For Ga5SbAs2P2 (R3m), the biaxial strain in the (10-10) plane is sought at which the mean nearest-neighbour distance comes to 2.443 Å, with a tolerance of 0.002 Å. Each run is a GFN1-xTB calculation in tblite 0.8.0. Calculations are available only at -2.4, -1.6, -0.8 and 0 %.

The search starts at 0 %, where the result is 2.475 Å.

It is known that stretching a crystal usually moves its atoms apart. Given a result that is too high, the search continued with -1.6 %, which gave 2.453 Å.

From a linear estimate through the last two points, the target lies at about -2.33 %. The next run therefore uses -2.4 % and gives 2.443 Å.

This lies within the tolerance, and the search ends after three runs.

The table below lists all runs described above in the order in which they were carried out.

```
strain (%)  mean nearest-neighbour distance (Å)
0                                         2.475
-1.6                                      2.453
-2.4                                      2.443
```